At which biaxial strain in the (001) plane does the volume per atom of In4SbPN2 (Cm) reach 22.16 Å³, within 0.02 Å³? This is answered by calculations with PBEsol in the unnamed plane-wave code. The possible settings for a run are limited to -1, 0, +1 and +2 %, so the answer has to be found among these values.

The first run, at 0 %, gives 21.84 Å³.

The value so far is too low. Since stretching a crystal usually gives it more volume, the next run moves to +2 %, which gives 22.17 Å³. The result lies close enough to the target of 22.16 Å³, and the search stops after two runs.